# The mean nearest-neighbour distance of crystals of space group P-3m1 and the choice of a candidate

Calculations with PBEsol in VASP, made for one candidate at a time, are to find which of 13 crystals of space group P-3m1 has a mean nearest-neighbour distance of 2.2603 Å, within 0.0300 Å. For all candidates, the mean atomic mass is known beforehand. It is listed below.

\begin{tabular}{lr}
\hline
candidate & mean atomic mass (u) \\
\hline
TiAlMoC & 46 \\
Ba3Zn2Cd & 109 \\
Mg5ZnO6 & 24 \\
NbAlSiC & 40 \\
TaNbP2 & 84 \\
SrHg2As2 & 128 \\
Cd3SeS2 & 80 \\
HfW2N3 & 98 \\
ZrTiMo4N6 & 51 \\
K3NaTe2O8 & 37 \\
Sr2HN & 48 \\
Rb2Al2Sb2O7 & 45 \\
Y3ScO6 & 41 \\
\hline
\end{tabular}

The choice of candidates rests on earlier results for crystals of space group P-3m1: in these, a higher mean atomic mass usually comes with a larger mean nearest-neighbour distance.

The search starts with Y3ScO6, which gives 2.1871 Å. The result is too low. The next candidate therefore has a higher mean atomic mass: TiAlMoC, at 46 u, which gives 2.2621 Å. This crystal is therefore the one sought, and the search ends.